Identification of a crystal with a specified electron affinity among films with (11-20) faces

A crystal with an electron affinity of 3.738 eV, within a tolerance of 0.070 eV, is sought among 12 films with (11-20) faces. Calculations are performed one crystal at a time, with PBE in Quantum ESPRESSO. The table below lists the band gap of the candidates, as determined in earlier calculations.

| candidate | crystal structure | film | band gap (eV) |
|---|---|---|---|
| BP(11-20) | wurtzite | 14.4 Å | 0.81 |
| CdSnTe3(11-20) | R3m | 4.4 Å | 1.08 |
| AlGa2SbP2(11-20) | P3m1 | 8.1 Å | 0.99 |
| Na2TaNbO6(11-20) | R-3 | 5.5 Å | 3.49 |
| RbKGeF6(11-20) | P3m1 | 8.8 Å | 5.27 |
| BN(11-20) | wurtzite | 7.7 Å | 3.98 |
| Sb(11-20) | R-3m | 6.6 Å | 0.28 |
| AlGaSbAs(11-20) | P3m1 | 10.6 Å | 0.94 |
| LiBiO3(11-20) | R-3c | 5.5 Å | 0.42 |
| HgGeAsN(11-20) | P3m1 | 3.9 Å | 1.59 |
| Al2GaIn2Sb5(11-20) | R3m | 4.5 Å | 1.17 |
| In2SbAs(11-20) | R3m | 4.5 Å | 1.24 |

Earlier results for films with (11-20) faces show that those with a larger band gap mostly have a smaller electron affinity. This is used to guide the choice of candidates.

The search begins with CdSnTe3(11-20), giving 3.944 eV. To bring the value down, the search moved to a larger band gap: In2SbAs(11-20), with 1.24 eV, gave 3.706 eV. This crystal reproduces 3.738 eV within the tolerance and is therefore the one that was looked for.